The task is to find the biaxial strain in the (0001) plane at which Cd2TeSe (R3m) has a mean nearest-neighbour distance of 2.7316 Å, to within 0.0020 Å. Calculations with PET-OMat-S+D3(BJ), run in UPET 0.3.1, are used for this. Runs can be carried out at -3, -1.5, 0, +1.5 and +3 %, and at no other setting.

At 0 %, the starting point, the result is 2.7099 Å.

The value so far is too low. Since stretching a crystal usually moves its atoms apart, the next setting is +3 %, which gives 2.7325 Å. The target is reached within the tolerance after two runs, and the search ends here.